The biaxial strain in the (0001) plane at which GaBSbP (P3m1) has a density of 4.73 g/cm³ (tolerance 0.02 g/cm³) is determined from a series of PBEsol calculations with Quantum ESPRESSO. Calculations are available only at 0, +1.5, +3 and +4.5 %.

Starting at 0 %, the value obtained is 5.12 g/cm³. The result is too high. The next setting, +1.5 %, was taken on the side indicated by the fact that stretching a crystal usually lowers its density. It gave 4.98 g/cm³. A straight line through the last two runs reaches the target at about +4.2 %. The nearest available setting is +4.5 %, which gives 4.72 g/cm³. This meets the target within the tolerance. No further runs were made.